**Setting the mean nearest-neighbour distance of Sr2GaSbO6 (Fm-3m) by adjusting the biaxial strain in the (110) plane**

Target: a mean nearest-neighbour distance of 2.1337 Å for Sr2GaSbO6 (Fm-3m), within 0.0002 Å. The biaxial strain in the (110) plane is varied in PBEsol runs with VASP. Calculations can be done at -1, 0, +1 and +2 % and at no other settings.

First run at -1 %: 2.1157 Å.

The value so far is too low. Since stretching a crystal usually moves its atoms apart, the next run uses +1 %, which gives 2.1336 Å.

The target, 2.1337 Å, is reached within tolerance, so the search ends here after two runs.